### On the biaxial strain in the (100) plane required for a given volume per atom of HfPtSe4 (P2/m)

The task is to find the biaxial strain in the (100) plane at which the volume per atom of HfPtSe4 (P2/m) reaches 22.91 Å³, within 0.06 Å³. This is answered by calculations with PBE+D3(BJ) in VASP. Only the settings -2.4, -1.2, 0, +1.2 and +2.4 % are available for the runs.

A first run is made at −2.4 %. It gives 21.79 Å³. With the value too low, the choice of the next setting follows from physics: stretching a crystal usually gives it more volume. The run at 0 % gives 22.40 Å³. Taking the last two runs and assuming a straight line, the target is expected near +2.0 %. The nearest possible setting is +2.4 %, and it gives 22.89 Å³. The result agrees with the target of 22.91 Å³ within the tolerance, so the search is complete after three runs.

A complete list of the runs, given in the order in which they were performed, is provided in the table below.

```
strain (%),volume per atom (Å³)
-2.4,21.79
0,22.40
2.4,22.89
```